Adjustment of uniaxial strain along z to reach a chosen volume per atom for Li (bcc)

For Li (bcc), the uniaxial strain along z is sought at which the volume per atom comes to 20.79 Å³, with a tolerance of 0.04 Å³. Each run uses PBEsol as implemented in the unnamed plane-wave code. The available runs are restricted to the settings -3, -2.5, -2, -1.5, -1, -0.5, 0, +0.5, +1.5, +2, +2.5 and +3 %.

A first calculation at +0.5 % gives 20.35 Å³.

The last value was too low. Because stretching a crystal usually gives it more volume, the search continued at +2 %, where the value is 20.66 Å³.

The last two results, joined by a straight line, reach the target at roughly +2.63 %. At +2.5 %, the nearest available setting, the result is 20.76 Å³.

With this result the target of 20.79 Å³ is met within the tolerance, and the search ends.

A record of all runs, in the sequence performed, is given in the table below.

\begin{tabular}{lr}
\hline
strain (\%) & volume per atom (Å³) \\
\hline
0.5 & 20.35 \\
2 & 20.66 \\
2.5 & 20.76 \\
\hline
\end{tabular}